The aim is to find, among 13 films with (11-20) faces, one with an ionisation energy of 5.15 eV ± 0.05 eV. Candidates are calculated one by one with PBE+D3 in CP2K. Structures were taken from an earlier relaxation with PBEsol. For each candidate, the band gap from earlier calculations is shown in the table.

```
candidate           crystal structure    film  band gap (eV)
Al2GaN3(11-20)                   P3m1   7.8 Å            2.1
CsBrF6(11-20)                     R-3  11.9 Å            3.9
CdHgTeSe(11-20)                   R3m   4.5 Å            1.7
GaAs(11-20)                  wurtzite  12.0 Å            1.2
Zn2SeS(11-20)                    P3m1   5.8 Å            2.6
GaIn4As3P2(11-20)                 R3m   4.2 Å            1.6
Al5As4P(11-20)                    R3m   8.0 Å            1.2
Zn3Cd2Te2S3(11-20)                R3m   4.1 Å            2.6
AlInAsP(11-20)                   P3m1   4.1 Å            1.9
AlGa2As3(11-20)                  P3m1   6.0 Å            0.2
GaInSb2(11-20)                   P3m1   6.7 Å            0.5
AlInCu2O4(11-20)                P-3m1   7.7 Å            0.2
Al2SbAs(11-20)                   P3m1   8.4 Å            1.3
```

In earlier results for films with (11-20) faces, band gap and ionisation energy mostly rise together. We pick candidates with this in mind. A first calculation on GaIn4As3P2(11-20) gives 5.24 eV. The value is above the target, so we pick a smaller band gap. Al2SbAs(11-20) has 1.3 eV and gives 5.17 eV. This crystal matches the target. No further candidates are needed.